**Films with (111) faces screened by surface energy**

The aim is to find, among 14 films with (111) faces, one with a surface energy of 2.1 J/m², within 0.1 J/m². Candidates are calculated one after another with PBEsol in Quantum ESPRESSO. The table below gives the mean nearest-neighbour distance of every candidate, taken from earlier calculations.

| candidate | crystal structure | film | mean nearest-neighbour distance (Å) |
|---|---|---|---|
| Mg2Sn(111) | antifluorite | 7.8 Å | 2.86 |
| CoSi2(111) | fluorite | 9.2 Å | 2.29 |
| BaCl2(111) | fluorite | 16.7 Å | 3.12 |
| Rb2Se(111) | antifluorite | 4.6 Å | 3.44 |
| AlCo3(111) | Cu3Au type | 8.1 Å | 2.42 |
| NiW3(111) | Cu3Au type | 4.5 Å | 2.59 |
| Cu3Pt(111) | Cu3Au type | 8.5 Å | 2.56 |
| ScIn3(111) | Cu3Au type | 5.1 Å | 3.00 |
| Pd(111) | fcc | 4.5 Å | 2.74 |
| Fe3Ge(111) | Cu3Au type | 4.1 Å | 2.44 |
| Mn3Ge(111) | Cu3Au type | 6.2 Å | 2.47 |
| AgPt3(111) | Cu3Au type | 9.1 Å | 2.75 |
| Zr3Al(111) | Cu3Au type | 7.5 Å | 2.98 |
| MnNi3(111) | Cu3Au type | 6.1 Å | 2.45 |

In films with (111) faces, as earlier results show, the surface energy mostly falls as the mean nearest-neighbour distance rises: a larger mean nearest-neighbour distance goes with a lower surface energy. This guides the search. The search starts with Cu3Pt(111), which gives 1.7 J/m². That is too low, so the next candidate has a smaller mean nearest-neighbour distance: AlCo3(111), with 2.42 Å. It gives 2.1 J/m². This crystal meets the target, which ends the search after two runs.